At which biaxial strain in the (110) plane does Ga2BiAs (P-4m2) have a volume per atom of 27.95 Å³, within 0.04 Å³? To find out, we run PBE calculations in VASP 6.6.1 at several settings. Calculations are available only at -2.25, -1.5, -0.75 and 0 %, so the answer has to be chosen from among these settings.

We begin at −0.75 % and obtain 28.20 Å³. The result up to now is too high. It is known that stretching a crystal usually gives it more volume, so the setting should be changed in that sense, and we therefore try −2.25 %, obtaining 27.72 Å³. Taking the last two runs as points on a straight line puts the target at roughly −1.53 %. Running at −1.5 %, as near to that as the settings allow, gives 27.96 Å³. Since this lies within the tolerance of the target value, we stop here, having made three runs in total.